# Search for a specific effective hole mass among crystals of space group Pna2_1

The aim was to find, among 14 crystals of space group Pna2_1, a crystal whose effective hole mass is 0.50 mₑ to within 0.05 mₑ. Each candidate was calculated separately using PBEsol in VASP.

For each candidate, the band gap from earlier calculations is as follows.

| candidate | band gap (eV) |
|---|---|
| LiAlSe2 | 3.0 |
| CdP2 | 1.4 |
| ScBN2 | 1.8 |
| LiInSe2 | 1.7 |
| MgSiP2 | 1.7 |
| MgSiN2 | 4.1 |
| NaInS2 | 2.1 |
| ZnCl2 | 4.0 |
| MnSiN2 | 1.3 |
| MgSiAs2 | 1.3 |
| LiGaSe2 | 2.2 |
| CdN2 | 0.7 |
| CdSb2 | 0.6 |
| MgGeSb2 | 0.4 |

Among crystals of space group Pna2_1, a larger band gap has generally gone together with a larger effective hole mass in earlier results. The selection here is guided accordingly.

Starting with MgGeSb2, the result is 0.10 mₑ.

That is too low, so the next candidate should have a larger band gap: CdP2, at 1.4 eV. It gave 0.54 mₑ.

With this result, the crystal sought has been found, after two runs.